For PtMoTe4 (P-6m2), the biaxial strain in the (0001) plane is varied until the in-plane stress reaches -1.3 GPa within 0.2 GPa, with each run calculated by rev-vdW-DF2 in VASP 6.6.1. At settings other than -2, -1, +1 and +2 %, no runs could be done.

Starting at -1 % gives a value of -0.6 GPa.

Up to this point the value was too high. It is known that more stretching needs more tensile stress, so the search moved to -2 % and obtained -1.3 GPa.

This is within the tolerance, so the search ended after two runs.